**Finding the biaxial strain in the (0001) plane that gives AlCo (R-3m) a desired mean nearest-neighbour distance**

We want to find the biaxial strain in the (0001) plane at which AlCo (R-3m) has a mean nearest-neighbour distance of 2.443 Å, to within 0.001 Å, using MEAM calculations in LAMMPS. Calculations are available only at the following settings: -1, -0.5, 0 and +0.5 %.

The first run, at 0 %, gives 2.434 Å. This is too low, and from one run alone we cannot tell which way to go. A second run at −1 % gives 2.454 Å. Following a straight line through the previous two results leads to about −0.45 %, so the next run is at −0.5 %. It gives 2.443 Å. That is close enough to the target of 2.443 Å, and the search stops.